Our question is which of 14 crystals that contain germanium has a minimum direct gap equal to 1.61 eV, within a tolerance of 0.20 eV. We answer it by calculating one candidate at a time, with PBE in GPAW.

For each candidate, the mean nearest-neighbour distance is known from earlier calculations and is shown below.

\begin{tabular}{lrr}
\hline
candidate & structure & mean nearest-neighbour distance (Å) \\
\hline
TiGe2O6 & C222 & 1.77 \\
Ge2SnTeSe2 & P3m1 & 2.80 \\
Si3Ge & P-3m1 & 2.39 \\
Ge2SnTe2Se & P3m1 & 2.86 \\
Al4SiGeS10 & Pmn2\_1 & 2.23 \\
Si3Ge5 & Cm & 2.42 \\
GePbB12 & P4/mmm & 1.89 \\
SiGeO4 & Cm & 1.67 \\
GeSnTeS & Cm & 2.68 \\
Li4SiGeTe6 & Cm & 2.62 \\
Hf5GeN8 & R-3m & 2.10 \\
BaGeF6 & R-3m & 1.96 \\
HfSi2GeO8 & I-4m2 & 1.72 \\
Si3Ge & R3 & 2.38 \\
\hline
\end{tabular}

It helps to know a trend seen in earlier results for crystals that contain germanium: a larger mean nearest-neighbour distance usually comes with a smaller minimum direct gap. We rely on this trend when picking candidates.

For the first run we choose Si3Ge (P-3m1), and obtain 0.60 eV. The result lies below the target. We therefore turn to Al4SiGeS10, which has a smaller mean nearest-neighbour distance of 2.23 Å, and obtain 2.06 eV. The last two results define a straight line, which reaches the target at a mean nearest-neighbour distance of approximately 2.28 Å. The remaining candidate nearest to this is Si3Ge (R3), with 2.38 Å, and it gives 0.64 eV. In summary, the search closes without a result. The results so far and the guiding rule point to a mean nearest-neighbour distance between 2.23 Å and 2.38 Å, but no untried candidate lies in that range. Across three runs, the closest value was 2.06 eV, obtained for Al4SiGeS10.